We look for the pressure at which In2TeSe (R3m) has a lattice parameter c of 25.0061 Å. A deviation of up to 0.0900 Å is accepted. Each run is an r2SCAN+rVV10 calculation with VASP. Only the settings 0, 2, 4 and 8 GPa are available for runs.

Run 1 is at 0 GPa and gives 25.9186 Å. So far the result is too high. From physics, pressure usually shortens the lattice parameters. The next setting is chosen on the side this points to. 2 GPa gives 25.0591 Å. That is within the tolerance of the target. The search ends here.